To find the biaxial strain in the (001) plane at which TiCoSb (half-Heusler) has an isotopically pure lattice thermal conductivity at 300 K of 24.5 W/(m K) (within 0.2 W/(m K)), I ran a series of PET-MAD-S 1.6 calculations in UPET 0.3.1. It should be said that the calculations are restricted to -0.75, 0, +0.75 and +1.5 %.

At 0 %, the calculation gives 25.9 W/(m K).

Too high, but with only one run the direction is unknown. A run at +1.5 % gave 22.9 W/(m K).

A straight line through the last two runs reaches the target at about +0.70 %. The nearest available setting is +0.75 %, which gave 24.4 W/(m K).

With the result inside the tolerance, the search stops at this point.